The search covers 12 point defects in crystals that contain scandium, with a target substitution energy of 0.838 eV and a tolerance of 0.200 eV. The substitution energy of one candidate at a time is calculated with r2SCAN in the unnamed code.

Earlier calculations give the following values of change in volume per atom for the candidates.

\begin{tabular}{lrrr}
\hline
candidate & crystal structure & defect & change in volume (\%) \\
\hline
ScAl2GaN4 & Pm & Zn-doped, cell of 32 atoms & 0.26 \\
Sc3Ga2InN6 & Cm & Si-doped, cell of 24 atoms & -1.88 \\
Sc3HfN4 & Pm-3m & C-doped, cell of 32 atoms & 0.74 \\
ScGaInSb3 & I4mm & Cd-doped, cell of 30 atoms & -0.47 \\
Sc2GaIn2N5 & Cm & S-doped, cell of 30 atoms & 5.73 \\
Sc2Au2GeSn & P-4m2 & Mg-doped, cell of 24 atoms & -0.07 \\
Sc2GaN3 & Cmc2\_1 & Cd-doped, cell of 36 atoms & 1.17 \\
YSc2N3 & Cmcm & Ge-doped, cell of 24 atoms & 5.72 \\
Sc7P3 & P6\_3mc & Nb-doped, cell of 40 atoms & -0.89 \\
YSc3AlN5 & Cm & Mn-doped, cell of 30 atoms & -0.78 \\
ScAl2In3N6 & P31m & Hg-doped, cell of 36 atoms & 0.42 \\
ScInTe2 & R3m & As-doped, cell of 28 atoms & -1.95 \\
\hline
\end{tabular}

Earlier results for point defects in crystals that contain scandium show that a larger change in volume per atom mostly comes with a higher substitution energy. This trend guides the choice of candidates.

The calculation for Zn-doped ScAl2GaN4, chosen first, gives a substitution energy of 2.723 eV. The result is too high. The next candidate, As-doped ScInTe2, has a smaller change in volume per atom (-1.95 %) and gives 0.775 eV. The result agrees with the target of 0.838 eV within the tolerance. The search ends with this crystal.